The question here is which strain along [001] under uniaxial stress gives Fe6Co (C2/m) a volume per atom of 11.46 Å³, within 0.01 Å³. We calculate the volume per atom with PBE, using VASP 6.6.1. Our runs are limited to the settings -1.5, -1, -0.5 and 0 %.

At 0 %, our first run yields 11.49 Å³.

So far the result is too high. We know that stretching a crystal usually gives it more volume. This points to -0.5 %, which yields 11.46 Å³. This meets the target of 11.46 Å³ within the tolerance, and the search finishes after two runs.